## Which of the crystals that contain chlorine meets a target band gap

Among 17 crystals that contain chlorine, which one reaches a band gap of 5.11 eV, within 0.20 eV? Calculations with PBE+D3(BJ) in GPAW 26.7.0 go through them one at a time. Before these calculations, the crystal structures were relaxed with PBE. Each candidate's mean atomic mass is already available. Here they are.

| candidate | structure | mean atomic mass (u) |
|---|---|---|
| GaCuAsCl | I2_12_12_1 | 60.9 |
| Au4Br2N3Cl | C2 | 102.5 |
| CsRbCl2O6 | R3m | 38.5 |
| In7CCl12 | R-3 | 62.1 |
| K2NaCl3 | P-3m1 | 34.6 |
| Au2BrCl | I4_1md | 127.3 |
| Cd2AsCl | R-3m | 83.8 |
| Li6BrClO2 | P4/mmm | 18.9 |
| CsRb3ICl3 | Pm-3m | 77.8 |
| Ga7CCl12 | R-3 | 46.3 |
| Cs2InBiBr5Cl | I4mm | 102.5 |
| Cu2ICl | Pmc2_1 | 72.4 |
| Cs2InBiBr4Cl2 | I4/mmm | 98.0 |
| CsClO4 | F-43m | 38.7 |
| Cs2Sn2I3Cl3 | Pmmm | 99.0 |
| K2SnCl6 | Fm-3m | 45.5 |
| AuTe2Cl | Cmcm | 121.9 |

For crystals that contain chlorine, earlier data suggest the mean atomic mass and the band gap mostly move in opposite directions: a higher mean atomic mass usually means a smaller band gap. This steers the search. The search opens with Ga7CCl12, and the result is 0.00 eV. That is too low, so a crystal with a lower mean atomic mass is next: K2NaCl3, whose mean atomic mass is 34.6 u. It gives 4.98 eV. That is a match, which ends the search after two runs.